Among 13 crystals that contain magnesium, one with a density of 3.798 g/cm³, within 0.200 g/cm³, is sought. Calculations with PET-OMAD-S in UPET 0.3.1 are run one candidate at a time. The table below gives the mean atomic mass of each candidate, which is already known.

```
candidate    structure  mean atomic mass (u)
MgSc         CsCl type                  34.6
Mg2Be9Ga         P-62m                  16.6
Mg4Ag4Sb3As      P-43m                  80.7
Mg2TiGeSe6          R3                  64.3
Mg2Ag2BiSb       P-4m2                  99.2
CsMgBi          P4/nmm                 122.1
MgCd3Se2S2        P3m1                  72.9
Mg2BeAsP          P3m1                  32.7
MgCdTeSe        P4/mmm                  85.8
Mg2Cd             Cmcm                  53.7
MgCdGe2O6       Pmn2_1                  37.8
Mg3Si2SnN6        P31m                  27.7
MgF2            rutile                  20.8
```

For crystals that contain magnesium, earlier results link the mean atomic mass and the density. A higher mean atomic mass mostly means a higher density. The choice of candidates follows this rule.

We start with Mg2Be9Ga, which gives 2.525 g/cm³. Since the value is too low, we move to a higher mean atomic mass. The candidate is MgCdGe2O6 (37.8 u), which gives 6.375 g/cm³. Joining the last two results by a straight line points to a mean atomic mass near 23.6 u. MgF2 is nearest among those left, with 20.8 u, and gives 3.140 g/cm³. A straight line through the last two points suggests a mean atomic mass of about 24.3 u. The candidate left that comes nearest is Mg3Si2SnN6, with 27.7 u. It gives 3.904 g/cm³. The value fits the target within the tolerance. The search ends after four runs.